The aim was to find, among 8 films with (100) faces, one whose work function is 2.878 eV to within 0.060 eV, calculating candidates one after another with PBEsol in SIESTA.

The mean nearest-neighbour distance of every candidate is available from earlier calculations and is collected here.

```
candidate        crystal structure                    film  mean nearest-neighbour distance (Å)
TiGaSb(100)                   Fdd2                   5.3 Å                                 2.63
RuAsN(100)                  Pmn2_1                   7.1 Å                                 1.95
NiPt2Te2Se(100)                  –  8 Å, Se at the surface                                 2.49
ZnCu2(100)                  I4/mmm                   3.9 Å                                 2.49
Li4NiPdAs4(100)               C2/m                  12.6 Å                                 2.53
NiPdGe2(100)                Pmn2_1                   3.5 Å                                 2.45
NiSi2P3(100)                  Imm2                  10.5 Å                                 2.23
Zr2Pd(100)                  I4/mmm                   6.6 Å                                 2.74
```

In earlier results for films with (100) faces, the work function was mostly smaller where the mean nearest-neighbour distance was larger. The search uses this as a guide. We started with ZnCu2(100), which gives 3.936 eV. Since the result is too high, we chose Zr2Pd(100), whose mean nearest-neighbour distance is larger at 2.74 Å, and obtained 2.909 eV. With this the target of 2.878 eV is met within the tolerance, and this crystal is the answer.